I want to find which of the 13 films that contain tungsten reaches a surface energy of 3.217 J/m², within 0.100 J/m². To answer this I calculate one candidate at a time with r2SCAN in the unnamed code. For each candidate, the mean nearest-neighbour distance is known from earlier calculations:

| candidate | crystal structure | film | mean nearest-neighbour distance (Å) |
|---|---|---|---|
| TiIr2WO8(001) | Immm | 9.8 Å | 1.9367 |
| TiW7(010) | Cmmm | 4.5 Å | 2.5976 |
| TaW2Si6(100) | C2/m | 4.0 Å | 2.4179 |
| Ir3W(10-11) | P6_3/mmc | 9.7 Å | 2.6306 |
| WP2(010) | C2/m | 4.7 Å | 2.3906 |
| WO3(11-20) | P6/mmm | 8.7 Å | 1.9064 |
| TaWC(11-20) | P3m1 | 4.6 Å | 2.0808 |
| ThWB4(010) | Cmmm | 4.8 Å | 2.0527 |
| TiWO5(100) | Pmn2_1 | 9.5 Å | 1.7772 |
| W3MoSi8(010) | Cmmm | 11.8 Å | 2.5431 |
| NbW2Mo3(100) | C2/m | 9.5 Å | 2.6519 |
| WMo(010) | Cmmm | 18.0 Å | 2.6978 |
| WMoN(110) | P2/m | 4.9 Å | 1.9961 |

My choice follows a trend from earlier results for films that contain tungsten: a larger mean nearest-neighbour distance mostly means a higher surface energy.

The first calculation, for TaW2Si6(100), gives a surface energy of 2.153 J/m². That is too low, so the next candidate should have a larger mean nearest-neighbour distance. I chose WMo(010), whose mean nearest-neighbour distance is 2.6978 Å. It gives 3.289 J/m². That is within tolerance of the target, so this is the crystal the search was for.